## Screening crystals that contain mercury by Debye temperature

We now seek, among 9 crystals that contain mercury, a crystal with a Debye temperature of 157.0 K, allowing 3.0 K. The Debye temperature is obtained with MACE-MPA-0 in MACE 0.3.16 for one candidate after another. The table below gives the mean atomic mass of each candidate, which is known beforehand.

```
candidate      structure  mean atomic mass (u)
ZnHgS2              P3m1                 82.52
Hg2SeS                Cm                128.05
Cd3Hg2Te3Se2         R3m                127.92
CdHgTeSe            P3m1                129.89
Li2HgSiTeSe3          Cc                 75.88
Mg3Zn2HgO6            Cm                 41.69
CaHg           CsCl type                120.33
MgZnCd2Hg2Te6         C2                123.44
Mg2HgTe2Se         I-4m2                 97.23
```

In earlier results for crystals that contain mercury, the crystals whose mean atomic mass is higher mostly have a Debye temperature that is lower. This trend guides the choice.

Starting with CaHg, we find a Debye temperature of 172.3 K. To bring the value down, we move to a higher mean atomic mass and take Hg2SeS, at 128.05 u. The calculation gives 145.5 K. The two latest results, taken on a straight line, point to a mean atomic mass of roughly 124.74 u. We choose MgZnCd2Hg2Te6, whose mean atomic mass of 123.44 u is the nearest remaining, and obtain 156.7 K. This crystal satisfies the search, which ends here after three runs.